The question is this. At which biaxial strain in the (001) plane does the volume per atom of Mg4SiSnO8 (F-43m) reach 10.70 Å³, within 0.01 Å³? We answer it with calculations using rigid-ion Morse in LAMMPS. Not every setting can be computed. The runs are limited to -2.4, -1.6, -0.8 and 0 %.

The first run, at 0 %, gives 10.77 Å³.

Here the result is too high. Since stretching a crystal usually gives it more volume, we can tell where to look rather than guess. The next run uses -1.6 %, and it yields 10.65 Å³.

Following the straight line through the last two runs leads to about -0.93 %. So the next run is at -0.8 %, which yields 10.70 Å³.

The run at -0.8 % gives 10.70 Å³, which is close enough to 10.70 Å³. The search ends after three runs.